We look for an effective electron mass of 0.996 mₑ, within 0.030 mₑ, among 12 crystals that contain zirconium. Each candidate is calculated separately. The method is WC, the program SIESTA 5.4.2. The atomic positions and cells had been relaxed with PBE before these runs. Earlier calculations give the band gap of each candidate. The table below lists them.

| candidate | structure | band gap (eV) |
|---|---|---|
| Ca2ZrSnO6 | Pmm2 | 2.182 |
| Ba2ZrPbO6 | P4/mmm | 0.928 |
| ZrHfGe2O8 | C2/m | 1.137 |
| ZrHfSn2O8 | C2/m | 1.804 |
| Zr2HfSiO8 | I-4 | 3.953 |
| Ba2ZrSnO6 | P4/mmm | 2.665 |
| ZrSi2GeO8 | I-4m2 | 1.027 |
| Ba3ZrTi2O9 | Amm2 | 2.596 |
| Ba4ZrHf2TiO12 | I4mm | 2.560 |
| ZrHf3O8 | P-1 | 4.294 |
| CaZrO3 | cubic perovskite | 3.156 |
| Ba2SrZr3O9 | P-3m1 | 3.029 |

Earlier results hold a useful hint for crystals that contain zirconium. Those with a larger band gap tend to have a larger effective electron mass. So the band gap guides the search.

First we calculate Ba2ZrSnO6. Its effective electron mass is 0.385 mₑ. Too low. We need a larger band gap, so we take Zr2HfSiO8 (3.953 eV). It gives 2.715 mₑ. A linear estimate through the two most recent results gives a band gap of about 3.003 eV. Of the candidates still available, Ba2SrZr3O9 lies nearest at 3.029 eV, and its result is 0.487 mₑ. The straight line through the last two results reaches the target at a band gap of about 3.240 eV, and CaZrO3 (3.156 eV) is closest among those left. It gives 0.500 mₑ. No crystal was found. The wanted band gap lies between 3.156 eV and 3.953 eV, judging by the results and the rule that guided the search. The untried candidates all fall outside this range. The closest was CaZrO3, with 0.500 mₑ.